Finding the pressure for a set band gap in Ca2TaAlO6 (I4/m)

Runs with HSE06@PBE in GPAW determine the pressure at which Ca2TaAlO6 (I4/m) has a band gap of 6.085 eV, within 0.010 eV. A separate method, LDA, supplies the relaxed crystal structures used here. Only the settings 0, 4, 8, 12 and 16 GPa are available for this search.

The first run, at 12 GPa, gives 6.140 eV. This is above the target. One run does not show which way to move, so a second run follows at 16 GPa. It gives 6.184 eV. A straight line through the last two runs reaches the target at about 7.0 GPa. The nearest available setting is 8 GPa, and it gives 6.092 eV. This lies within the tolerance, so the search stops here.